# Finding the thickness of a film with (001) faces that gives BaSi (Cmcm) a prescribed mean nearest-neighbour distance

The question to be answered is at which thickness of a film with (001) faces the mean nearest-neighbour distance of BaSi (Cmcm) reaches 2.8560 Å, within 0.0010 Å. It is answered by calculations with MACE-MPA-0 in MACE 0.3.16. Calculations can be carried out at the following settings only: 4.1, 6.1, 8.2 and 10.2 Å.

First, the calculation is carried out at 10.2 Å. The result is 2.8681 Å. The value from the first run, made at a limiting setting, is too high. The search is thus confined to one side, and 6.1 Å is tried next, giving 2.8534 Å.

The target is seen to lie between the results at 6.1 Å and 10.2 Å, so 8.2 Å, which lies between them, is tried next. It gives 2.8563 Å. Since this lies within the tolerance, no further run is needed.

In the table that follows, the runs are reproduced in the sequence in which they were carried out.

```
thickness (Å)	mean nearest-neighbour distance (Å)
10.2	2.8681
6.1	2.8534
8.2	2.8563
```